# Control of density in CdHgSeS (P3m1) by share of Cd replaced by Pb

Calculations with LDA in GPAW are used to find the share of Cd replaced by Pb that brings the density of CdHgSeS (P3m1) to 6.821 g/cm³ within 0.010 g/cm³. Only the following settings can be evaluated: 0, 33.3, 66.7 and 100 %.

The search begins at 100 %, which gives 7.046 g/cm³. The opening run was placed at the end of the range and returned a value above the target. This leaves candidate settings on one side only. The run at 66.7 % follows and yields 7.009 g/cm³. Moving in the same direction, a run is made at 0 %, since the previous step fell short. It gives 6.818 g/cm³. This satisfies the tolerance, and the search is concluded. By interpolation between the runs, a value of exactly 6.821 g/cm³ corresponds to about 1.0 %.